At which strain along [0001] under uniaxial stress does the transverse strain of Al6CoCu2Ag (P3m1) reach -0.15 %, within 0.03 %? Calculations with PBEsol in VASP 6.6.1 are used to find it. No settings other than -1.6, -0.8, +0.8 and +1.6 % can be run.

Starting at -0.8 % gives 0.14 %. The result so far is too high, and a crystal that is stretched in one direction usually shrinks across it. This points to +1.6 %. Result: -0.29 %. A straight line through the last two runs reaches the target at about +0.82 %. The nearest available setting is +0.8 %, which gives -0.14 %. That meets the target of -0.15 %. Search complete.